For HfNbO4 (Pmmn), the biaxial strain in the (001) plane was sought at which the calculated volume per atom equals 11.19 Å³ within 0.01 Å³. All runs used PBE in the unnamed plane-wave code. At 0, +0.5, +1 and +1.5 %, and at no other setting, runs could be performed.

A value of 11.28 Å³ is obtained in the first run, at +1 %. It is known that stretching a crystal usually gives it more volume. With the current value too high, 0 % is chosen next and yields 11.11 Å³.

The linear estimate based on the last two runs is about +0.47 %. Running at the nearest available setting, +0.5 %, yields 11.19 Å³. Since this is within the tolerance, no further runs are needed, and the search is complete after three runs.